You wanted to know at which strain along [0001] under uniaxial stress Lu (hcp) has a Fermi velocity of 3.234 ×10⁵ m/s, to within 0.020 ×10⁵ m/s. I ran PBEsol in the unnamed plane-wave code at several settings to find out. The setup allows runs at -2, -1, 0, +1 and +2 %, but not at any other setting.

I started at 0 %, which gave 3.337 ×10⁵ m/s. The value was above the target, so I added a run at +2 % to see the direction. That gave 3.135 ×10⁵ m/s. The last two runs, joined by a straight line, point to roughly +1.0 %. I used +1 %, the closest available, and it gave 3.232 ×10⁵ m/s. This lands close enough to the target of 3.234 ×10⁵ m/s, and the search ended after three runs.